## Crystals of space group Fm-3m: identification of a crystal with a specified band gap

Which of 9 crystals of space group Fm-3m has a band gap of 3.31 eV, within 0.20 eV? The band gap is calculated with HSE06 in VASP, one candidate at a time. The calculations used structures previously relaxed with PBEsol. Known mean atomic masses of the candidates:

```
candidate   mean atomic mass (u)
Rb2TlSbCl6                    71
Cs2InAgCl6                    70
Cs2VPbI6                     129
Cs2GaAgCl6                    66
Rb2KCrF6                      38
NaSbF6                        32
WMoO6                         47
Ba2ScTaO6                     60
Rb2NaAlF6                     33
```

Previous results show that, for crystals of space group Fm-3m, the mean atomic masses and band gaps mostly move in opposite directions: a higher mean atomic mass goes with a smaller band gap. The choice was made accordingly.

Ba2ScTaO6 is calculated first: 4.62 eV. Above target, hence a candidate with a higher mean atomic mass: Rb2TlSbCl6 (mean atomic mass 71 u) gives 1.76 eV. By the linear estimate, the mean atomic mass should be about 65 u. Nearest among the remaining crystals: Cs2GaAgCl6, 66 u, giving 2.15 eV. Closest result so far: 2.15 eV, for Cs2GaAgCl6. By the guiding rule and the computed values, the wanted mean atomic mass should fall between 60 u and 66 u. No untried candidate is found there, so the search toward 3.31 eV is closed after three runs.